Biaxial strain in the (100) plane and the volume per atom of HfPtS4 (P2/m)

Question: at which biaxial strain in the (100) plane does the volume per atom of HfPtS4 (P2/m) reach 19.91 Å³, within 0.03 Å³? Calculations with PBE+D3(BJ) in VASP answer it. The set of possible settings is fixed. It consists of -1.5, -0.75, 0, +0.75 and +1.5 %.

At 0 %, the first run gives 19.74 Å³. Because stretching a crystal usually gives it more volume and the current value is too low, the next setting to try is +1.5 %. This yields 20.07 Å³. By a linear estimate the target lies near +0.77 %. The nearest setting available is +0.75 %. Result: 19.91 Å³. The result is close enough to the target 19.91 Å³. No further run is needed.

All runs are collected below. They appear in the order in which they were made.

<table>
<tr><th>strain (%)</th><th>volume per atom (Å³)</th></tr>
<tr><td>0</td><td>19.74</td></tr>
<tr><td>1.5</td><td>20.07</td></tr>
<tr><td>0.75</td><td>19.91</td></tr>
</table>